Which share of Ce replaced by Zr puts the volume per atom of CeO2 (fluorite) at 11.18 Å³, within 0.10 Å³? Calculations with PBE in VASP 6.6.1 settle it. Runs are only available at 0, 25, 75 and 100 %.

I started at 25 % and got 12.97 Å³. Too high, but one run can't show which way to move. A second run at 100 %: 11.17 Å³. That meets the target of 11.18 Å³ within the tolerance, so no further runs are needed. An interpolation between the runs puts exactly 11.18 Å³ at about 99.6 %.